**Searching crystals of three elements for a chosen transverse speed of sound**

A transverse speed of sound of 2.09 km/s, within 0.10 km/s, is wanted from one of 10 crystals of three elements. Calculations with r2SCAN+D3(BJ)-ATM in the unnamed code test the candidates one after another.

From earlier calculations, the candidates have these mean nearest-neighbour distances:

```
candidate          mean nearest-neighbour distance (Å)
In3AsP2 (Imm2)                                    2.56
ZrSi3O8 (P2/m)                                    1.81
In4SbN3 (P-43m)                                   2.29
TaNbN2 (P-6m2)                                    2.20
GaIn2N3 (Cm)                                      2.03
Al3AsP2 (P3m1)                                    2.38
In4Bi3Sb (P-43m)                                  2.87
LaGaAu (P6_3/mmc)                                 2.86
ZrHfO4 (Pmmn)                                     2.07
In2SeS (Pmn2_1)                                   2.57
```

In crystals of three elements, a larger mean nearest-neighbour distance tends to come with a lower transverse speed of sound. Earlier results show this, and it steers the next pick. TaNbN2 is tried first. Its transverse speed of sound is 4.39 km/s. That is too high. So we take a crystal with a larger mean nearest-neighbour distance: LaGaAu, at 2.86 Å. It gives 2.02 km/s. So this crystal is the one. The search took two runs.